We looked for an elastic constant C44 of 85 GPa, within 3 GPa, among 8 crystals of space group Pm-3m that contain oxygen. One candidate at a time was calculated with PBEsol in SIESTA.

The following table reports, for each candidate, the volume per atom obtained in earlier calculations.

| candidate | volume per atom (Å³) |
|---|---|
| La3ZrO | 25.2 |
| NbO | 12.3 |
| Ca3CO | 17.9 |
| Mg3CuO4 | 9.4 |
| WO | 11.5 |
| Na3IO | 20.5 |
| Ca3GeO | 20.5 |
| Ca3SiO | 20.3 |

In earlier results for crystals of space group Pm-3m that contain oxygen, crystals whose volume per atom is larger mostly have a lower elastic constant C44. We rely on this trend when selecting candidates. The first candidate was Na3IO, with an elastic constant C44 of 24 GPa. With the result below the target, we turned to WO, whose volume per atom of 11.5 Å³ is smaller. It yielded 85 GPa. It is therefore the crystal that was looked for. The search required two runs.